### Matching a required electron affinity within films that contain magnesium

Among 11 films that contain magnesium, one with an electron affinity of 4.2 eV (tolerance 0.1 eV) is sought. The electron affinity is calculated candidate by candidate using LAK in VASP 6.6.1. The crystal structures were relaxed beforehand with PBEsol. Earlier calculations give the following band gap for the candidates:

```
candidate	crystal structure	film	band gap (eV)
Mg2SnO4(010)	Pbam	14.7 Å	3.88
MgZnCd3Te5(11-20)	R3m	4.5 Å	2.55
Mg2ZnCdS4(11-20)	R-3m	3.7 Å	3.20
Mg2AsCl(11-20)	R3m	10.9 Å	1.39
Mg2TeS(11-20)	–	9 Å, S at the surface	3.55
MgGeN2(11-20)	P3m1	9.6 Å	1.39
MgO(10-10)	wurtzite	14.3 Å	3.39
NaMgAs(101)	P4/nmm	11.2 Å	0.87
MgSnN2(11-20)	P3m1	3.4 Å	1.60
MgCd4Te2Se3(11-20)	R3m	4.4 Å	2.50
MgZn2CdTe4(010)	Cm	6.6 Å	2.10
```

Candidates are picked using a trend seen in earlier results for films that contain magnesium, where a larger band gap mostly goes with a smaller electron affinity. The first calculation, for MgZn2CdTe4(010), gives an electron affinity of 3.4 eV. This is too low, so a crystal with a smaller band gap is tried next: NaMgAs(101), whose band gap is 0.87 eV. It gives 4.2 eV. With this result the crystal sought has been found, and the search ends.